You want to know which of 14 crystals of space group I-4m2 comes to a mean nearest-neighbour distance of 2.963 Å, give or take 0.050 Å. I work through them one at a time with PBEsol in VASP.

The mean atomic mass is known for all candidates, as listed below.

```
candidate,mean atomic mass (u)
AlB2Sb3,69.0
Pb5TeSe4,147.9
B7As2N5,21.1
SiC,20.0
ZnCd2SeS2,72.2
LaPdRuSn2,116.8
ErSbO4,58.8
MgCdSi,54.9
BaMgSi3,49.2
TaFeO4,50.1
GeBiSbTe4,130.5
LiTaNbInN4,56.5
Lu2AsPO8,48.7
Zn2Cd3TeS4,72.4
```

For crystals of space group I-4m2, earlier results show the mean atomic mass and the mean nearest-neighbour distance mostly rising together. I use this to pick the next candidate. The first candidate is ErSbO4, with a mean nearest-neighbour distance of 2.019 Å. The value is too low. Next is Pb5TeSe4, with a higher mean atomic mass of 147.9 u, and it gives 2.955 Å. Pb5TeSe4 meets the target with 2.955 Å, after two runs.